Here the question is which of 11 point defects in crystals that contain sulfur gives a change in volume per atom of -2.319 %. A deviation of 0.100 % is allowed. The change in volume per atom is calculated candidate by candidate, using PET-OMat-S+D3(BJ) in UPET 0.3.1.

For each candidate, the distance to the site's neighbours has already been calculated. The values are collected below.

```
candidate  crystal structure                                              defect  mean distance to neighbours (Å)
ZnCd2SeS2               Imm2                           P-doped, cell of 30 atoms                            2.388
NiPS3                   C2/m                          Bi-doped, cell of 30 atoms                            2.695
Ga3InSe3S               P3m1                          Pb-doped, cell of 32 atoms                            2.668
W2Mo2SeS7                 Cm                           P-doped, cell of 24 atoms                            2.449
GaIn3S4                 P3m1                                            6.25% Cl                            2.666
HfSnS4                 P-3m1                           N-doped, cell of 24 atoms                            2.070
WMoSeS3                 P3m1                          Bi-doped, cell of 36 atoms                            2.877
WS2                 P6_3/mmc  6.25% Br, +2.4% biaxial strain in the (0001) plane                            2.619
WSeS                   P-6m2                                              25% Cl                            2.585
ZrHf3S8                 C2/m                                            12.5% As                            2.746
S                     P3_221                          Li-doped, cell of 27 atoms                            2.463
```

For point defects in crystals that contain sulfur, earlier results link two properties. When the distance to the site's neighbours is larger, the change in volume per atom is mostly larger. The search follows this trend.

The first candidate is Bi-doped WMoSeS3. Its change in volume per atom comes out at 1.218 %. Too high. The next candidate needs a smaller distance to the site's neighbours. That is P-doped ZnCd2SeS2, at 2.388 Å. Its result is -0.595 %. That is too high. So the next crystal should have a smaller distance to the site's neighbours. The choice is N-doped HfSnS4, with a distance to the site's neighbours of 2.070 Å. It gives -2.380 %. The value lies within the tolerance. The crystal we wanted has been found.